For BaZrAl4Ge4 (P2/m), we search for the share of Ge replaced by Si that brings the Debye temperature to 377.9 K, accepting any result within 4.0 K. All runs use MACE-MPA-0 in MACE. Runs are available at 25, 50, 75 and 100 % and at no other settings.

A first calculation at 25 % returns 301.4 K. With the starting setting at the edge of what is available and its result below the target, the search can only proceed in one direction. It moves to 50 %, where the calculation returns 324.9 K. The change was in the right direction but too small. Going further, to 75 %, gives 352.8 K. Drawing a straight line through the last two points puts the target near 97 %. We run the closest available setting, 100 %, and obtain 377.1 K. That is within the tolerance, and the search stops here, after four runs in total.